### Searching among crystals that contain strontium for a target elastic constant C11

Using MACE-MPA-0 in MACE, we calculate the elastic constant C11 of 12 crystals that contain strontium one at a time until one comes to 315.7 GPa, within 7.0 GPa.

The formation energy of each candidate is known from earlier calculations and is listed below.

| candidate | formation energy (eV/atom) |
|---|---|
| BaSrHfGeO6 (F-43m) | -2.9411 |
| SrPtTeO6 (P312) | -1.6137 |
| SrLiIn3P4 (P-43m) | -0.4317 |
| SrZrO2 (R3m) | -2.6018 |
| Ba2SrRu3O9 (P4/mmm) | -1.8711 |
| Sr6GaN5 (P6_3/mcm) | -0.6364 |
| Sr2ScTaO6 (P4/mmm) | -3.2960 |
| Sr2HfTiO6 (P4mm) | -3.4047 |
| SrNbAl2O6 (P-3m1) | -2.7597 |
| Sr4Au3PtAs4 (P6_3/mmc) | -0.9547 |
| SrCaSn2O6 (P4/mmm) | -2.2852 |
| BaSrHfPbO6 (P4_2/mmc) | -2.6574 |

In earlier results for crystals that contain strontium, candidates with a higher formation energy have mostly had a lower elastic constant C11, which points the search in a useful direction.

The first candidate is Sr4Au3PtAs4, with an elastic constant C11 of 132.7 GPa.

The value is below the target, so we turn to a crystal with a lower formation energy. For Sr2ScTaO6, at -3.2960 eV/atom, the result is 318.4 GPa.

The search is therefore over: this crystal meets the requirement.